# Selecting from crystals that contain bromine by volume per atom

The workflow calculates the volume per atom of 10 crystals that contain bromine, one at a time. It stops when a result lies within 0.40 Å³ of 34.40 Å³. The calculations use PET-MAD-S 1.6 in UPET. The table below gives the known mean atomic mass of each candidate.

| candidate | structure | mean atomic mass (u) |
|---|---|---|
| SrCaPBr | P4/mmm | 60 |
| NaCuBr2 | P4/mmm | 62 |
| PbBr2 | P4_2/mnm | 122 |
| Cs2AgBiI5Br | I4mm | 130 |
| Mg4PTe2Br | Pmm2 | 58 |
| Mg2AsBr | R3m | 51 |
| RbAlPBr | Cc | 56 |
| Cs2BrCl | P4mm | 95 |
| Na2YAuBr6 | Fm-3m | 81 |
| Cs2PtBr3F3 | Fmm2 | 84 |

The choice of candidates is guided by earlier results for crystals that contain bromine. In these, the volume per atom is mostly larger when the mean atomic mass is higher.

The first calculation is for Mg2AsBr. The volume per atom is 28.72 Å³. The target is higher than this result. The next choice is Na2YAuBr6, whose mean atomic mass is higher, at 81 u. It gives 34.59 Å³. This crystal meets the tolerance. The search among candidates is complete.